This entry searches 10 crystals of space group I4_1/amd for an effective electron mass of 0.198 mₑ within 0.030 mₑ, calculating one candidate at a time by r2SCAN in VASP. The following table collects the band gaps of the candidates, taken from earlier calculations.

| candidate | band gap (eV) |
|---|---|
| LiBiTe2 | 0.46 |
| NaBiTe2 | 0.58 |
| CaCu2O2 | 1.72 |
| YVSe4 | 0.52 |
| BaAu2O2 | 1.98 |
| LiInO2 | 2.56 |
| MgCr2O4 | 2.44 |
| YInN2 | 1.63 |
| ScInN2 | 1.88 |
| CaMoO4 | 4.18 |

For crystals of space group I4_1/amd, earlier results show that a larger effective electron mass mostly comes with a larger band gap. This guides my choice among the candidates.

1. The first candidate is LiBiTe2, and its effective electron mass comes out as 0.065 mₑ.
2. The result stays under the target, so the next candidate should have a larger band gap. For NaBiTe2, with 0.58 eV, I get 0.072 mₑ.
3. To bring the value up I take YInN2, whose band gap of 1.63 eV is larger. It yields 0.197 mₑ.

This crystal meets the target of 0.198 mₑ, so the search ends here.